Out of 10 crystals that contain arsenic, which one comes to a density of states near the Fermi level of 0.73 states/eV per atom, within 0.02 states/eV per atom? We check the candidates one after another with WC in Elk. For the geometry, an earlier relaxation with PBEsol was used. Each candidate's mean atomic mass is known in advance, as the table shows:

| candidate | structure | mean atomic mass (u) |
|---|---|---|
| AuSiAs | half-Heusler | 99.99 |
| BaAuAs | P-6m2 | 136.41 |
| Al2SbAs | Pmm2 | 62.66 |
| BaAgAs | P-6m2 | 106.71 |
| PdSiAs | half-Heusler | 69.81 |
| Cu2AsBr | P3m1 | 70.48 |
| BaNi2As2 | C2/m | 80.91 |
| FeSiAs | half-Heusler | 52.95 |
| NiSiAs | half-Heusler | 53.90 |
| ScAs | rock salt | 59.94 |

Previous results give us a rule of thumb for crystals that contain arsenic. When their mean atomic mass is higher, their density of states near the Fermi level is mostly lower, and this guides the choice.

First up is PdSiAs, and its density of states near the Fermi level is 0.53 states/eV per atom. Since the value falls short, we look for a lower mean atomic mass and choose FeSiAs, with 52.95 u. Its result is 0.72 states/eV per atom. That matches the target of 0.73 states/eV per atom, so this crystal is the one the search was after.